Which of the crystals of space group P-3m1 has the required transverse speed of sound

This search covers 13 crystals of space group P-3m1. The goal is a transverse speed of sound of 3.7 km/s within 0.1 km/s, and candidates are calculated one after another using PET-OMat-S in UPET 0.3.1.

Previous calculations provide the volume per atom for every candidate:

| candidate | volume per atom (Å³) |
|---|---|
| InCuSn2 | 24.457 |
| CoPt2Si6 | 15.085 |
| Al6Co3AgIr2 | 13.175 |
| CsMo2BiO8 | 23.203 |
| CoRu4 | 13.300 |
| TiTa2CN2 | 10.583 |
| CoNi2 | 10.777 |
| Ni7RuSi4 | 11.227 |
| Hf4NbCrN6 | 11.044 |
| CuAu2Pt3Sn6 | 21.502 |
| La3Zn2Tl | 28.475 |
| ZrHfN2 | 11.894 |
| NbMoN2 | 10.563 |

Earlier results for crystals of space group P-3m1 show that those with a larger volume per atom mostly have a lower transverse speed of sound. We use this to guide the choice of the next candidate.

First up is Al6Co3AgIr2, with a calculated transverse speed of sound of 2.5 km/s. Since the value is too low, the next choice is NbMoN2, whose volume per atom of 10.563 Å³ is smaller. It yields 4.8 km/s. The last two results, joined by a straight line, indicate a volume per atom of about 11.812 Å³. The next candidate is therefore ZrHfN2, whose volume per atom of 11.894 Å³ is closest, and the calculation gives 3.7 km/s. The calculation for ZrHfN2 gives 3.7 km/s, which meets the target. We stop here after three runs.